For 9 crystals that contain selenium, a band gap of 2.14 eV is sought, within 0.09 eV. One candidate at a time is calculated, using MS-PBEl in VASP. The crystal structures were relaxed beforehand with r2SCAN. This is a different method. The table below gives the known mean atomic mass of every candidate.

<table>
<tr><th>candidate</th><th>structure</th><th>mean atomic mass (u)</th></tr>
<tr><td>AlGaTeSeS</td><td>Cc</td><td>67.1</td></tr>
<tr><td>Ag2HgGeTe3Se</td><td>Aem2</td><td>118.8</td></tr>
<tr><td>Al3GaTe2Se2S2</td><td>P1</td><td>62.8</td></tr>
<tr><td>ZnWSe4</td><td>Pnc2</td><td>94.2</td></tr>
<tr><td>ZnCu2SnSe3S</td><td>Cm</td><td>72.5</td></tr>
<tr><td>Ga2TeSeS</td><td>Cc</td><td>75.6</td></tr>
<tr><td>ZnCdW2Se8</td><td>P2</td><td>98.1</td></tr>
<tr><td>Al2TeSeS</td><td>Cc</td><td>58.5</td></tr>
<tr><td>CaCu2SnSe3S</td><td>Cm</td><td>69.4</td></tr>
</table>

Earlier results for crystals that contain selenium show that those with a higher mean atomic mass mostly have a smaller band gap. This is used to guide the choice.

1. The first choice is ZnWSe4, with a result of 0.00 eV.
2. Too low a value is found. Next comes Al2TeSeS, whose mean atomic mass is lower, at 58.5 u. The result is 2.99 eV.
3. From a straight line through the last two results, about 68.6 u is expected for the mean atomic mass. CaCu2SnSe3S is nearest among those left, with 69.4 u. It gives 0.63 eV.
4. By a linear estimate, a mean atomic mass of about 62.4 u is needed. The closest remaining candidate is Al3GaTe2Se2S2 (62.8 u). The result is 2.19 eV.

The target is met by Al3GaTe2Se2S2, with 2.19 eV. In all, four runs were made.